The aim is to find, among 11 crystals that contain chromium, one with a mean nearest-neighbour distance of 2.4573 Å, within 0.0300 Å. Candidates are calculated one after another with PBEsol in Quantum ESPRESSO. The mean atomic mass of every candidate is known beforehand:

```
candidate  structure  mean atomic mass (u)
Cr6Ge5P          R32                 58.84
Sr2CrCuO4     P4/mmm                 44.35
Cr5Te3S5          Cm                 61.78
CrSb       NiAs type                 86.88
Nb4Cr4CN3       Amm2                 52.80
Cr3GaN         Pm-3m                 47.94
Hf8Cr         I4/mmm                164.44
Cr5Te5S3          Cm                 76.47
Cr2NiO4       spinel                 32.38
Cr5Mo3        P4/mmm                 68.48
TiCrN2         Fd-3m                 31.97
```

Earlier results for crystals that contain chromium show that those with a higher mean atomic mass mostly have a larger mean nearest-neighbour distance. This guides the choice of the next candidate. The first calculation, for Cr6Ge5P, gives 2.3589 Å. The value lies below the target, so the next candidate needs a higher mean atomic mass. Cr5Mo3, with 68.48 u, gives 2.5330 Å. By a linear estimate from the last two results, the target lies near a mean atomic mass of 64.29 u. The closest candidate left is Cr5Te3S5 (61.78 u). It gives 2.4475 Å. That matches the target of 2.4573 Å, so this is the crystal sought. The search stops here.